One candidate at a time, PBE+D3(BJ) calculations in VASP 6.6.1 give the maximum zone-centre phonon frequency without LO shift of 12 crystals that contain hafnium, until one reaches 260.37 cm⁻¹ within 5.00 cm⁻¹. Earlier calculations give the volume per atom of each candidate, listed below.

| candidate | structure | volume per atom (Å³) |
|---|---|---|
| HfSiS | P4/nmm | 16.170 |
| Hf4SeS7 | P3m1 | 21.908 |
| HfSeS | R3m | 22.788 |
| HfSnS4 | P-3m1 | 22.033 |
| ZrHf2Se6 | P-3m1 | 24.268 |
| HfPtSe3S | Pm | 21.365 |
| HfPtSe4 | P-3m1 | 22.395 |
| HfNbS4 | P2/m | 19.675 |
| Hf3Se2S4 | P-3m1 | 22.403 |
| HfTaSe3S | P3m1 | 21.794 |
| Hf3SeS5 | R3 | 22.025 |
| HfNCl | R-3m | 16.845 |

In crystals that contain hafnium, earlier results link a larger volume per atom mostly to a lower maximum zone-centre phonon frequency without LO shift. This trend guides which candidate comes next.

1. We start with HfNCl, which gives 628.43 cm⁻¹.
2. Since the value exceeds the target, ZrHf2Se6 follows, with a larger volume per atom (24.268 Å³) and a result of 261.47 cm⁻¹.

With the target of 260.37 cm⁻¹ met within tolerance, this crystal ends the search. In total, two runs were made.